# Finding the biaxial strain in the (001) plane that gives Mn2SnS4 (Cmmm) a chosen band gap

At what biaxial strain in the (001) plane does the band gap of Mn2SnS4 (Cmmm) reach 0.40 eV, within 0.01 eV? Calculations with r2SCAN in VASP 6.6.1 answer this. PBEsol was used for the relaxation that preceded these calculations. Runs are possible only at -1.2, 0, +1.2 and +2.4 %.

The first run, at -1.2 %, gives 0.23 eV. The value from the first run is too low. That run used an extreme setting, so every remaining setting lies on one side. We try 0 % next and get 0.32 eV. The linear estimate from the last two runs is about +1.1 %. We take +1.2 %, the nearest available, and obtain 0.40 eV. That is within the tolerance, so no further run is needed. Total: three runs.